**On the biaxial strain in the (010) plane required for a given band gap of Al3GaO6 (Cm)**

This section seeks the biaxial strain in the (010) plane that brings the band gap of Al3GaO6 (Cm) to 4.1 eV within 0.1 eV, using a series of r2SCAN calculations in the unnamed plane-wave code. The set of settings at which calculations were possible is limited to 0, +1.5, +3 and +4.5 %.

The first calculation, at 0 %, gives 4.8 eV. A value that is too high at an extreme setting leaves only one direction open. Accordingly, +1.5 % was examined next, and it gave 4.5 eV. A straight line through the last two results reaches the target at about +3.5 %. The nearest available setting is +3 %, which gives 4.3 eV. A straight line through the preceding two runs meets the target at approximately +4.5 %. Since +4.5 % is the nearest setting available, the calculation is made there, giving 4.1 eV. Since this agrees with the target of 4.1 eV to within the tolerance, the search concludes after four runs.